Minimum direct gap as a criterion for choosing among crystals of two elements

For 11 crystals of two elements, the minimum direct gap is not yet known. The crystal that reaches 3.395 eV, within 0.090 eV, is located by calculating the candidates successively with LDA in Elk 10.4.9. All structures used here were first relaxed with HSE06.

The following table gives the mean atomic mass of every candidate, which is available beforehand:

```
candidate    structure  mean atomic mass (u)
CdSe       zinc blende                    96
CdS        zinc blende                    72
WO3          ReO3 type                    58
InP           wurtzite                    73
ZnTe            P6_3mc                    96
GeTe               R3m                   100
BP         zinc blende                    21
Cu2O             Pn-3m                    48
BaO          NiAs type                    77
Cu2Se            Pn-3m                    69
PbSe         rock salt                   143
```

The choice follows a trend seen in earlier results for crystals of two elements, in which a higher mean atomic mass mostly goes with a smaller minimum direct gap.

Starting with Cu2Se, one obtains a minimum direct gap of 1.418 eV.

This is too low, so a crystal with a lower mean atomic mass is taken next: BP, whose mean atomic mass is 21 u. It gives 3.394 eV.

Since this result is within the tolerance, the crystal in question is the one looked for.